Target: a longitudinal speed of sound of 4.441 km/s ± 0.100 km/s, sought among 9 crystals that contain tantalum. Each candidate is a separate PET-OMat-S calculation in UPET 0.3.1.

Earlier calculations give the following values of volume per atom for the candidates:

```
candidate,structure,volume per atom (Å³)
TaNb3N4,P-6m2,10.89
TaNbW2,P4/mmm,17.10
TaCoAgRu,Pmmm,14.64
Ta2NbCN2,P-6m2,11.19
Ti2TaPt3Rh6,Pmm2,14.74
LiTaO3,cubic perovskite,12.42
HfTa5C6,P-3m1,11.41
TaNbAl10Pt4,Cmmm,15.52
TaNb5C6,Amm2,11.73
```

Earlier work on crystals that contain tantalum suggests that their volumes per atom and longitudinal speeds of sound mostly move in opposite directions, a larger volume per atom going with a lower longitudinal speed of sound. That guided the selection here.

First candidate: HfTa5C6, 6.231 km/s. To bring the value down, a candidate with a larger volume per atom is needed. Ti2TaPt3Rh6, whose volume per atom is 14.74 Å³, gives 5.535 km/s. The value is above the target, so TaNbW2 is chosen for its larger volume per atom of 17.10 Å³. Its result is 4.477 km/s. The search ends with this crystal, whose result is within the tolerance.